The biaxial strain in the (0001) plane is sought at which WMoC2 (P6_3/mmc) has a density of 12.525 g/cm³ within 0.030 g/cm³. Each run is a PBEsol calculation in VASP 6.6.1. Calculations are available only at -1.5, -0.75, 0, +0.75 and +1.5 %.

First run: 0 %, with 12.243 g/cm³. The value so far is too low. Since stretching a crystal usually lowers its density, the next setting is -1.5 %, which gives 12.534 g/cm³. This meets the target within the tolerance, and no further runs are needed.